Biaxial strain in the (001) plane needed for a given in-plane stress in ZrTa4C5 (C2/m)

At what biaxial strain in the (001) plane is the in-plane stress of ZrTa4C5 (C2/m) equal to 8.984 GPa, within 2.000 GPa? PBE calculations in VASP 6.6.1 give the answer. Calculations can be done at -2.4, -1.2, +1.2 and +2.4 % and at no other setting.

The first run, at −1.2 %, gives −8.561 GPa. The value so far is too low. Since more stretching needs more tensile stress, the next setting is +1.2 %. It gives 7.666 GPa. That result is close enough to 8.984 GPa. The search stops after two runs.